### Exercise: choosing from crystals of space group I4_1/amd that contain sulfur by lattice parameter a

Using PET-OMat-S in UPET, we calculated the lattice parameter a of one candidate at a time, looking among 10 crystals of space group I4_1/amd that contain sulfur for a value of 6.1813 Å within 0.1000 Å.

We already had the mean atomic mass for all candidates, as shown in the table.

| candidate | mean atomic mass (u) |
|---|---|
| NaBiS2 | 74.0 |
| ZrSiS4 | 41.3 |
| AgBiS2 | 95.2 |
| TiSiS4 | 34.0 |
| AgSbS2 | 73.4 |
| SrAg2S2 | 73.5 |
| HfSiS4 | 55.8 |
| CaFe2S4 | 40.0 |
| CaTi2S4 | 37.7 |
| LuAgS2 | 86.7 |

Earlier data on crystals of space group I4_1/amd that contain sulfur showed a higher mean atomic mass mostly paired with a smaller lattice parameter a. The next candidate was chosen with this in mind.

For the first candidate, AgBiS2, the calculation gave 5.6340 Å. Since the value was below the target, the search moved to a lower mean atomic mass with LuAgS2, at 86.7 u, which gave 5.3420 Å. For LuAgS2, the result went the wrong way despite the rule of thumb. Clearly mean atomic mass was not all that mattered, and the search continued. Since the value was below the target, the search moved to a lower mean atomic mass with SrAg2S2, at 73.5 u, which gave 6.1729 Å. This crystal met the target within the tolerance, and the search ended after three runs.